# The band gap of KCl (CsCl type) as a function of thickness of a film with (110) faces

This brief looks for the thickness of a film with (110) faces at which KCl (CsCl type) has a band gap of 4.32 eV, to within 0.01 eV. The calculations use PBE and are run with FLEUR. For reference, the available settings are 8.1, 10.8, 13.6 and 16.3 Å, and no others.

The search starts at 8.1 Å, with a result of 4.20 eV.
Since the first run already used the outermost setting and fell short, only one side of the range is left to try. With 10.8 Å, the value comes out at 4.28 eV.
That was a step in the right direction, though too short. At 13.6 Å, further along, the result is 4.30 eV.
Continuing in the same direction, the next run is at 16.3 Å, with a result of 4.32 eV.
This lies within the tolerance, so the search ends after four runs.

The table below lists every run described above, in the order in which they were made.

```
thickness (Å)  band gap (eV)
8.1                     4.20
10.8                    4.28
13.6                    4.30
16.3                    4.32
```